### Matching a target band gap within crystals of space group P6_3mc

Candidates from 11 crystals of space group P6_3mc are calculated one by one with HSE06 in PySCF until one has a band gap of 0.56 eV within 0.10 eV. Prior to these calculations, the structures were relaxed with PBEsol.

The mean atomic mass of each candidate is already known:

```
candidate  mean atomic mass (u)
ZnPbSe2                   107.6
KSnAs                      77.6
SiC                        20.0
ZnS                        48.7
ZnCdSe2                    83.9
HgZnTe2                   130.3
ZnHgSe2                   106.0
SnC                        65.4
KZnSb                      75.4
KSnP                       62.9
ZnHgS2                     82.5
```

The choice uses the trend found earlier for crystals of space group P6_3mc: a higher mean atomic mass mostly comes with a smaller band gap.

First, ZnPbSe2 is calculated, giving 1.05 eV.

The value exceeds the target, so HgZnTe2, with a higher mean atomic mass of 130.3 u, comes next and gives 0.60 eV.

It is thus the crystal sought, identified after two runs.